Using CP2K with PBE+D3(BJ), we search for the biaxial strain in the (100) plane at which LiAg7O4 (C2/m) reaches a minimum direct gap of 0.487 eV, within 0.009 eV. The crystal structures were relaxed beforehand with PBEsol, a different method from the one used for these values. Calculations are available only at the following settings: -1.5, 0, +1.5 and +3 %.

We start at 0 % and obtain 0.467 eV. The result is too low, but one run says nothing about the direction. A second run at +1.5 % gives 0.345 eV.

Since the last step went the wrong way, we switch to the other side. At −1.5 % the result is 0.489 eV. This is within the tolerance of the target, so the search ends here. For exactly 0.487 eV, interpolation between the runs gives about −1.36 %.